The task is to find the pressure at which Ti (P6/mmm) has a c-axis Drude plasma energy of 3.04 eV, within 0.04 eV. Calculations with r2SCAN, run in the unnamed plane-wave code, provide the answer. The available runs cover 0, 4, 8 and 12 GPa and nothing in between.

We start at 0 GPa and obtain 2.80 eV. With the first run at an extreme setting already falling short, the search can move in one direction only. It continues with 8 GPa and obtains 3.34 eV.

Treating the change between the last two runs as linear, we expect the target near 3.6 GPa. The run at 4 GPa, the nearest available, gives 3.07 eV. With the target reached within the tolerance, no further runs are needed. In total the search took three runs.